### Matching a wanted minimum direct gap across crystals of space group Cm

Goal: a minimum direct gap of 1.299 eV, within 0.200 eV, among 14 crystals of space group Cm. Candidates are calculated singly with PBE+D3(BJ) in VASP 6.6.1. Table: mean nearest-neighbour distance for each candidate, taken from earlier calculations.

```
candidate,mean nearest-neighbour distance (Å)
HfPtSe3S,2.51
AsPN2Cl4,1.86
CaMgBr2Cl2,2.61
SbPN2Cl4,1.93
Mo4Se5S3,2.45
Hf2TiSnS8,2.49
Bi2Sb2Te4SeS,2.95
AlInSe3,2.53
ScB7N8,1.48
SiGeN2O,1.71
Ga5InTe6,2.59
Sb4SeS5,2.70
Bi5SbTe9,3.07
Zr4Se3S5,2.58
```

The choice of candidate rests on a trend from earlier results for crystals of space group Cm. Those with a larger mean nearest-neighbour distance mostly show a smaller minimum direct gap.

First comes Ga5InTe6, whose minimum direct gap is 0.696 eV.

This is too low, so the next candidate has a smaller mean nearest-neighbour distance: Mo4Se5S3, at 2.45 Å. It gives 1.191 eV.

The match is within the tolerance, so the search over crystals is complete.